The pressure is sought at which SrPbBr4 (P4/nmm) has a mean nearest-neighbour distance of 2.970 Å, within 0.002 Å, using calculations with r2SCAN+D3(BJ) in VASP. Calculations are available only at 0, 2, 4 and 8 GPa.

The initial run at 0 GPa yields 2.989 Å. The result is too high, and because pressure usually brings the atoms closer together, the search moves to 2 GPa, where the value is 2.971 Å. The result meets the target of 2.970 Å within the tolerance, so the search stops here.